The mean nearest-neighbour distance of YHF (half-Heusler) depends on the pressure. The aim is a value of 2.2844 Å, within 0.0040 Å. The runs use PBE in GPAW. Calculations are available only at 0, 4, 8 and 12 GPa.

Run 1 is at 0 GPa and gives 2.3420 Å. A result that is too high calls for a change of setting. The change is chosen because pressure usually brings the atoms closer together. 4 GPa is taken next. It yields 2.3102 Å. A straight line through the last two runs reaches the target at about 7.2 GPa. The nearest available setting is 8 GPa. It gives 2.2835 Å. The target of 2.2844 Å is reached within the tolerance. The search ends after three runs.